The share of Se replaced by Te is sought at which SnSeS (single layer) has a lattice parameter a of 3.86 Å within 0.01 Å. Each run is a SevenNet-l3i5 calculation in SevenNet. The accessible settings are limited to 0, 33.3, 66.7 and 100 %.

A first run at 0 % yields 3.78 Å.

With the first run at an extreme setting giving too low a value, the search can continue on one side only. It continues with 66.7 %, which gives 3.84 Å.

The last two runs, joined by a straight line, reach the target at about 89 %. The run at 100 %, the nearest setting, yields 3.86 Å.

The target 3.86 Å is met within the tolerance, which ends the search after three runs.